Screening single layers for a specified in-plane Young's modulus

Which of 11 single layers has an in-plane Young's modulus of 73.1 N/m, within 4.0 N/m? The in-plane Young's modulus is calculated for one candidate at a time with r2SCAN in GPAW 26.7.0. Earlier calculations give the mean nearest-neighbour distance of each candidate:

| candidate | mean nearest-neighbour distance (Å) |
|---|---|
| Sb | 2.86 |
| MoS2 | 2.41 |
| YTeCl | 2.90 |
| Al2SeS | 2.38 |
| GeSb2Te4 | 2.98 |
| CdI2 | 3.01 |
| GaInS2 | 2.44 |
| Mo2SeS3 | 2.42 |
| InBiPI | 2.89 |
| PbBi2Te4 | 3.14 |
| GaTe | 2.55 |

The choice follows a trend seen in earlier results for single layers: where the mean nearest-neighbour distance is larger, the in-plane Young's modulus is mostly lower.

1. Starting with Mo2SeS3 gives an in-plane Young's modulus of 124.9 N/m.
2. The result exceeds the target. Next is a crystal with a larger mean nearest-neighbour distance, InBiPI (2.89 Å), which gives 48.4 N/m.
3. The value is below the target, so GaTe comes next. Its mean nearest-neighbour distance, 2.55 Å, is smaller, and its result is 64.5 N/m.
4. The result falls short of the target. Next is a crystal with a smaller mean nearest-neighbour distance, GaInS2 (2.44 Å), which gives 71.2 N/m.

This is the crystal that was looked for, after four runs.